Calculations at the LDA level in the unnamed plane-wave code are used here to find at which share of O replaced by S the mean nearest-neighbour distance of Zn5CdO6 (P3m1) equals 2.218 Å, within 0.020 Å. Runs are possible only at the following settings: 0, 33.3, 50, 83.3 and 100 %.

The first run, at 50 %, gives 2.051 Å. That is too low, and one run does not show which way to go, so a second run follows at 83.3 %. It gives 2.223 Å. With this result inside the tolerance, no further runs are needed. For exactly 2.218 Å, the interpolated setting is about 82.3 %.